Dependence of the density of ZrCu (Cm) on biaxial strain in the (100) plane

This section determines the biaxial strain in the (100) plane for which the density of ZrCu (Cm) is 7.591 g/cm³ within 0.007 g/cm³. All runs use PET-OMAD-S in UPET. Runs are available at -2, -1, 0, +1 and +2 % and at no intermediate or further settings.

A first run at 0 % results in 7.618 g/cm³.

The result so far is too high. Since stretching a crystal usually lowers its density, the next run used +1 %, which gave 7.593 g/cm³. This is sufficiently close to the target of 7.591 g/cm³, so the search ends after two runs.